The question was at which biaxial strain in the (001) plane the density of Nb2CrCN2 (Immm) would reach 7.304 g/cm³, within 0.020 g/cm³. Calculations with PBEsol in Quantum ESPRESSO were used to answer it. Calculations could be performed at 0, +1.2, +2.4 and +3.6 %, and at these settings alone.

A first run was made at 0 %. It gave 7.649 g/cm³. The value obtained so far was too high. Since stretching a crystal usually lowers its density, the next run used +1.2 %, which gave 7.539 g/cm³. A linear estimate from the last two runs placed the target near +3.8 %. The run was made at the nearest available setting, +3.6 %, and gave 7.318 g/cm³. This result met the target of 7.304 g/cm³ within the tolerance, which ended the search after three runs.